### Matching a wanted formation energy within crystals with the cubic perovskite structure that contain iodine

Which of 10 crystals with the cubic perovskite structure that contain iodine has a formation energy of -0.91 eV/atom, within 0.04 eV/atom? Candidates are calculated one at a time, using PBE in VASP.

The mean nearest-neighbour distance of every candidate is known from earlier calculations. It is listed below.

```
candidate  mean nearest-neighbour distance (Å)
CsGeI3                                    3.26
CsPbI3                                    3.47
CsSrI3                                    3.51
KSnI3                                     3.39
CsSnI3                                    3.41
RbPbI3                                    3.46
CsBaI3                                    3.67
LiPbI3                                    3.44
TlPbI3                                    3.44
CsTlI3                                    3.41
```

Earlier results for crystals with the cubic perovskite structure that contain iodine show a trend. Those with a larger mean nearest-neighbour distance mostly have a lower formation energy. This guides the choice. First up: CsPbI3, with a calculated formation energy of -1.13 eV/atom. Too low. CsSnI3, with a smaller mean nearest-neighbour distance of 3.41 Å, comes next. It yields -1.06 eV/atom. Fitting a straight line to the last two points gives a mean nearest-neighbour distance of about 3.28 Å. CsGeI3, at 3.26 Å, is the nearest match left. It yields -0.94 eV/atom. This crystal fits the requirement. No further candidates are needed.